Screening crystals of two elements by electronic permittivity

Here the search runs over 13 crystals of two elements. The aim is an electronic permittivity of 4.869, within 0.100, and each candidate is calculated separately with r2SCAN in the unnamed plane-wave code.

The table below lists the band gap of each candidate, as known from earlier calculations.

| candidate | structure | band gap (eV) |
|---|---|---|
| SiO2 | I-42d | 6.57 |
| AgCl | Cmcm | 1.01 |
| SnF3 | Fm-3m | 3.38 |
| BSb | zinc blende | 0.86 |
| SiF3 | Fm-3m | 4.64 |
| AcCl3 | P6_3/m | 5.62 |
| CaC2 | C2/m | 2.61 |
| SiO2 | P3_121 | 6.60 |
| CaF2 | fluorite | 8.03 |
| SrO2 | Cmcm | 3.00 |
| Lu2O3 | P-3m1 | 4.52 |
| GeO2 | Pbca | 2.93 |
| MgH2 | Pa-3 | 3.22 |

For crystals of two elements, previous results indicate that the band gap and the electronic permittivity tend to move in opposite directions, those with a larger band gap mostly having a lower electronic permittivity. We use this to pick candidates.

The search starts with Lu2O3. Its electronic permittivity is 4.227.

This is too low, so the next candidate should have a smaller band gap: SnF3, with a band gap of 3.38 eV. It gives 2.417.

Against expectation, SnF3 ends up further from the target. The band gap is a guide, not a law, and the search continues. Since the value is too low, the next candidate is AgCl, with a smaller band gap of 1.01 eV. Its result is 4.857.

Its result lies within the tolerance of the target, so this is the crystal sought, found after three runs.